For Na2HgO2 (I4/mmm), the aim is a band gap of 1.62 eV within 0.01 eV. The biaxial strain in the (001) plane is varied, and each setting is calculated with PBE+D3(BJ) in VASP. The calculations are restricted to the following settings: -4.5, -3, -1.5 and 0 %.

Starting at 0 %, we obtain 1.72 eV. The starting setting was at one end of the range, and the value it produced is too high. This leaves only settings on one side to try. We therefore continue with -1.5 %, which yields 1.69 eV. A straight line through the last two runs reaches the target at about -5.0 %. The nearest available setting is -4.5 %, which gives 1.53 eV. Drawing a straight line through the two most recent points gives roughly -2.8 % for the target. The closest setting we can use is -3 %, and it yields 1.61 eV. That meets the target: at -3 %, the value is 1.61 eV.